## Searching among crystals that contain calcium for a target mean nearest-neighbour distance

The task is to find which of 10 crystals that contain calcium has a mean nearest-neighbour distance of 2.11 Å, within 0.03 Å. The mean nearest-neighbour distance is calculated one candidate at a time with PET-OMAD-S in UPET.

Before starting, we already had the mean atomic mass for all candidates, given in the following table.

```
candidate              mean atomic mass (u)
CaRh2Si2 (I4/mmm)                        60
CaSO4 (Cmcm)                             23
Ca4Cd4As3PCl4 (P-6m2)                    63
Ca2MgTe3 (P-3m1)                         81
Sr3CaS4 (Pm-3m)                          54
Ca4As2O (I4/mmm)                         47
BaCaTi2O6 (Fm-3m)                        37
Ca3SbAs (Pmm2)                           63
CaPb3Se2S2 (R-3m)                       110
CaRu4Sn6 (I-42m)                        105
```

A helpful pattern from earlier work on crystals that contain calcium is that those with a higher mean atomic mass mostly have a larger mean nearest-neighbour distance. We can use that to decide which candidate to try. For the first run I took CaRu4Sn6, and the result is 2.65 Å. This is more than the target, which points toward a lower mean atomic mass. Ca4Cd4As3PCl4, with 63 u, gives 2.65 Å. The result is above the target. I therefore moved to a crystal with a lower mean atomic mass, namely CaSO4 (23 u), which gives 1.63 Å. The result is below the target. I therefore moved to a crystal with a higher mean atomic mass, namely Sr3CaS4 (54 u), which gives 2.95 Å. A linear estimate from the last two runs gives a mean atomic mass of roughly 34 u. The nearest crystal still available is BaCaTi2O6 (37 u), with a result of 2.12 Å. This crystal is the answer, since its result is within the tolerance of the target.